Calculations with PET-OMat-S in UPET 0.3.1 were used to determine at which strain along [100] under uniaxial stress the density of SiSn (Imm2) comes to 4.399 g/cm³, within 0.004 g/cm³. Runs are available at -2, -1, 0, +1 and +2 % and at no other settings, which means the setting in question can only be one of these.

A first calculation at -2 % yields 4.421 g/cm³.
It is known that stretching a crystal usually lowers its density. With the current value too high, this pointed the search toward -1 %, and the run there gave 4.398 g/cm³.
This satisfies the tolerance, and the search is complete.
Between the runs, a value of exactly 4.399 g/cm³ would correspond to about -1.04 %.